Which of 10 crystals of four elements has a minimum direct gap of 0.879 eV, within 0.100 eV? We calculate the minimum direct gap one candidate at a time with HSEsol in VASP. Before these calculations, r2SCAN relaxes the crystal structures. For each candidate, the mean atomic mass is already known:

| candidate | structure | mean atomic mass (u) |
|---|---|---|
| Al2Ga3InSb6 | P3m1 | 92.38 |
| NaSn2BiO6 | P4/mmm | 56.54 |
| Ga2InSb2As | I-4m2 | 95.45 |
| MgAg2SnSe4 | I-42m | 84.33 |
| LaYIn2O6 | P4/mmm | 55.35 |
| YScGa2N4 | P4mm | 41.17 |
| Sc3AlInN5 | Cm | 34.67 |
| NaSr2SiI | P4mm | 70.64 |
| Al5SbAs2P2 | R3m | 46.85 |
| AlGa2In3P6 | Cm | 58.06 |

We let earlier results guide the choice: for crystals of four elements, the minimum direct gap is mostly smaller where the mean atomic mass is higher.

The first candidate is Al2Ga3InSb6, and its minimum direct gap comes out as 0.545 eV. Since the value is too low, we choose MgAg2SnSe4, with a lower mean atomic mass of 84.33 u, and obtain 0.915 eV. The result satisfies the target 0.879 eV, so the search ends here. It takes two runs.